For HfC (rock salt) we are looking for the share of Hf replaced by Zr that gives a lattice parameter a of 4.662 Å, with a tolerance of 0.004 Å. The calculations use r2SCAN in VASP 6.6.1. The list of possible settings is short: 0, 25, 50, 75 and 100 %. Nothing outside that list can be run.

A first run at 25 % gives 4.653 Å. That falls short of the target. Since one run can't show the direction, we also try 0 %, which gives 4.634 Å. Wrong direction. We turn around and try 75 %, which gives 4.693 Å. We know the answer lies somewhere between 25 % and 75 %. So we pick 50 % in that range and get 4.673 Å. The target lies between the results for 25 % and 50 %, which are neighbouring settings, but neither result is within the tolerance. The closest is 25 %, with 4.653 Å. A straight line between the two results reaches 4.662 Å at about 36 %.